This section looks for the biaxial strain in the (001) plane that gives Hf2NiPtSi4 (Pm) a density of 10.27 g/cm³, allowing a tolerance of 0.01 g/cm³. The calculations were carried out with PBEsol in SIESTA 5.4.2. In practice, runs were possible at the following settings and no others: -1.5, -0.75, 0, +0.75 and +1.5 %.

Starting at +1.5 % gives a value of 10.14 g/cm³.

It is known that stretching a crystal usually lowers its density. As the result up to this point was too low, this pointed towards 0 %, which gave 10.27 g/cm³. As this falls within the tolerance, no further runs were needed.